Choosing the pressure that gives Hg3AsSe4I (P6_3mc) a wanted band gap

The question is at which pressure the band gap of Hg3AsSe4I (P6_3mc) reaches 1.05 eV, within 0.01 eV. Calculations with PBEsol in VASP 6.6.1 answer it. Runs can be carried out at 0, 1.5, 3 and 4.5 GPa and at no other settings.

The first run is at 0 GPa. It gives 1.15 eV.

With the starting setting at the edge of what is available and its result above the target, the search can only proceed in one direction. It moves to 1.5 GPa, where the calculation returns 1.08 eV.

The value moved toward the target without reaching it. The search continues in the same direction at 4.5 GPa. It yields 1.03 eV.

The last two runs define a straight line. That line meets the target at about 3.3 GPa. The next run is at the nearest available setting, 3 GPa, and gives 1.05 eV.

The search is complete. At 3 GPa the result is 1.05 eV, close enough to 1.05 eV.